Which share of Li replaced by Na brings the mean nearest-neighbour distance of LiH2ClO (Cmcm) to 1.430 Å, within 0.003 Å? r2SCAN calculations in the unnamed code give the answer. Settings are limited to 0, 25, 50, 75 and 100 %.

First run at 75 %: 1.478 Å. That is too high, and one run does not show which way to go, so a second run follows at 100 %: 1.495 Å.

A straight line through the last two runs reaches the target at about 4 %. The nearest available setting, 0 %, gives 1.431 Å. This meets the target of 1.430 Å within tolerance, and no further runs are needed.